Which of 13 crystals of three elements has a formation energy of −2.099 eV/atom, within 0.090 eV/atom? Candidates are calculated one at a time with PBEsol in VASP.

The mean atomic mass of each candidate is already known and is listed below.

\begin{tabular}{lr}
\hline
candidate & mean atomic mass (u) \\
\hline
ZrHf3Mo8 (R3m) & 116.19 \\
Cd3WN4 (Pmn2\_1) & 72.14 \\
MnCu2Sn (Ama2) & 75.19 \\
TlAsF6 (R-3) & 49.16 \\
CrIr3Si4 (R3) & 92.62 \\
Mg3B2O6 (Pnnm) & 17.32 \\
CoPt2Si6 (P-3m1) & 68.62 \\
Al6Cu2Ir (P2/m) & 53.47 \\
SiC2O6 (C2) & 16.46 \\
ScAsO4 (Cmmm) & 30.65 \\
NiCu4Ag (R-3m) & 70.12 \\
ScBAs2 (Amm2) & 51.40 \\
MgBi2O5 (Cmcm) & 65.28 \\
\hline
\end{tabular}

Among crystals of three elements, a higher mean atomic mass has mostly gone together with a higher formation energy in earlier results, and the choice was made accordingly.

The search begins with CrIr3Si4, which gives −0.528 eV/atom.

The result is too high, so a crystal with a lower mean atomic mass is chosen next: TlAsF6, with 49.16 u. It gives −2.146 eV/atom.

This is the crystal being searched for, and the search ends after two runs.